Among 16 crystals of three elements, which one has a minimum direct gap of 2.0 eV to within 0.1 eV? I find out by calculating candidates one by one with PBEsol, in Quantum ESPRESSO 7.5. Before these calculations I relaxed the crystal structures with a different method, LDA. Each candidate's mean atomic mass is given below. These values are known before the search starts.

| candidate | structure | mean atomic mass (u) |
|---|---|---|
| AlAgO2 | R-3m | 41.7 |
| Si2GeN4 | P2_1/m | 26.4 |
| Si3Ge3N8 | R3 | 29.6 |
| TaNbN2 | Imm2 | 75.5 |
| Y3InN4 | R-3m | 54.7 |
| LiNbO3 | R3c | 29.6 |
| Al3As2P | Imm2 | 43.6 |
| Mg3ZnSe4 | P3m1 | 56.8 |
| LaAlO3 | R-3c | 42.8 |
| Si2GeN4 | R3m | 26.4 |
| Si4GeC5 | R3m | 24.5 |
| LiAlO2 | R-3m | 16.5 |
| MgZnO2 | Cmmm | 30.4 |
| Zr3HfO8 | C222 | 48.3 |
| Ga4InN5 | R3m | 46.4 |
| LiNbO3 | C2/m | 29.6 |

Earlier results for crystals of three elements show that those with a higher mean atomic mass mostly have a smaller minimum direct gap, and I use this to guide the choice.

Si3Ge3N8 comes first and gives 3.2 eV.

That is too high, so I turn to a crystal with a higher mean atomic mass: LaAlO3, whose mean atomic mass is 42.8 u. It gives 3.9 eV.

The result for LaAlO3 moved away from the target, against the rule of thumb, so mean atomic mass is not all that counts. I continue the search. To bring the value down I take Mg3ZnSe4, whose mean atomic mass of 56.8 u is higher. It yields 2.0 eV.

This crystal meets the target of 2.0 eV, so the search ends here.